Which of these 11 films with (110) faces that contain nickel has a surface energy of 2.64 J/m², within 0.06 J/m²? Each candidate is calculated in turn, with PBEsol in the unnamed code. We start from known values. Earlier calculations give the following mean nearest-neighbour distance for the candidates:

| candidate | crystal structure | film | mean nearest-neighbour distance (Å) |
|---|---|---|---|
| FeCo2Ni3(110) | P4mm | 6.9 Å | 2.3884 |
| Sc5NiAg4(110) | P4/mmm | 4.6 Å | 2.6661 |
| Ta2Ni3(110) | P4/nmm | 4.4 Å | 2.4093 |
| Ni3Pd(110) | Pmmm | 6.2 Å | 2.4395 |
| CoNiCu(110) | I4mm | 3.5 Å | 2.3462 |
| FeNi2(110) | I4/mmm | 3.5 Å | 2.3826 |
| HfNiGe(110) | half-Heusler | 12.3 Å | 2.4550 |
| DyNiSb(110) | half-Heusler | 4.4 Å | 2.5246 |
| CoNiRuGe6(110) | Imm2 | 6.6 Å | 2.4191 |
| NiCu(110) | P4/mmm | 8.7 Å | 2.4372 |
| Fe5CoNi4(110) | P2/m | 6.4 Å | 2.3929 |

In films with (110) faces that contain nickel, the surface energy is mostly lower where the mean nearest-neighbour distance is larger. Earlier results show this, and we use it to choose.

The first candidate is Ta2Ni3(110). Its surface energy comes out at 2.39 J/m².

The result is below the target. So the next pick is FeNi2(110), with a smaller mean nearest-neighbour distance of 2.3826 Å. It gives 2.66 J/m².

The tolerance is met, so this is the crystal we wanted.